The question is which of 9 crystals that contain germanium has a Young's modulus of 65.3 GPa, to within 3.0 GPa. To answer it, we calculate the Young's modulus candidate by candidate, using PET-OMAD-S in UPET.

From earlier calculations we already know the mean nearest-neighbour distance of each candidate. Here they are:

| candidate | mean nearest-neighbour distance (Å) |
|---|---|
| La3Ge2N3O4 (Immm) | 2.11 |
| Si3Ge3Sn2 (R3m) | 2.46 |
| Li2AgGe (F-43m) | 2.68 |
| Si5Ge4Sn3 (P3m1) | 2.46 |
| Ge4SnPb4C (R3m) | 2.58 |
| Ge2SnC (P-6m2) | 2.15 |
| SiGe6Sn5 (P31m) | 2.54 |
| Si5GeSn2 (Pmm2) | 2.42 |
| Si2GeSn3 (Imm2) | 2.56 |

To choose well, we use what earlier results show for crystals that contain germanium, namely that a larger mean nearest-neighbour distance mostly comes with a lower Young's modulus.

The first candidate is Si5Ge4Sn3, which gives 81.4 GPa.

To bring the value down, we go to a crystal with a larger mean nearest-neighbour distance: SiGe6Sn5, at 2.54 Å. This gives 67.3 GPa.

This is the one we were after, with the target of 65.3 GPa met, and the search ends after two runs.